# Biaxial strain in the (001) plane and the mean nearest-neighbour distance of NbGa3 (I4/mmm)

The task is to find the biaxial strain in the (001) plane that brings the mean nearest-neighbour distance of NbGa3 (I4/mmm) to 2.673 Å. A deviation of up to 0.004 Å is accepted. We use PET-OMat-S in UPET. Only the settings -1.5, -0.75, 0, +0.75 and +1.5 % are available for runs.

The first run, at 0 %, gives 2.712 Å. The value so far is too high. It is known that stretching a crystal usually moves its atoms apart. The next run therefore used -0.75 % and gave 2.692 Å. A linear estimate from the last two runs points to about -1.46 %. We run the closest setting, -1.5 %, and get 2.672 Å. This meets the target of 2.673 Å within the tolerance. The search ends after three runs.